At which biaxial strain in the (0001) plane does the volume per atom of Cd2TeSe (P3m1) come to 30.43 Å³, within 0.06 Å³? This was determined from PBEsol calculations in GPAW 26.7.0. Only a fixed set of settings can be used for the runs, namely -1.6, -0.8, 0, +0.8 and +1.6 %.

Starting at 0 %, the result is 30.88 Å³. The value so far is too high. Since stretching a crystal usually gives it more volume, the next run uses −0.8 %, which gives 30.59 Å³.

A straight line through the last two runs reaches the target at about −1.24 %. The nearest available setting is −1.6 %, which gives 30.30 Å³. The closest result is 30.30 Å³, obtained with −1.6 %, and it is still outside the tolerance. The target of 30.43 Å³ lies between the results for −1.6 % and −0.8 %, which are neighbouring settings, so no further setting can be tried. Linear interpolation gives about −1.24 % as the point where the target would be reached.